For CoCu (Pmm2), we vary the biaxial strain in the (001) plane until the volume per atom matches 11.45 Å³ to within 0.02 Å³, calculated with PET-OMat-S in UPET. Runs can be carried out only at -1.5, -0.75, 0, +0.75 and +1.5 %, with no intermediate settings.

We start at 0 % and obtain 11.34 Å³. +1.5 % is chosen next because the value is too low and stretching a crystal usually gives it more volume. This run gives 11.55 Å³.

A straight line through the last two runs reaches the target at about +0.79 %. The nearest available setting, +0.75 %, gives 11.44 Å³. The result is close enough to the target of 11.45 Å³, so no further runs are needed.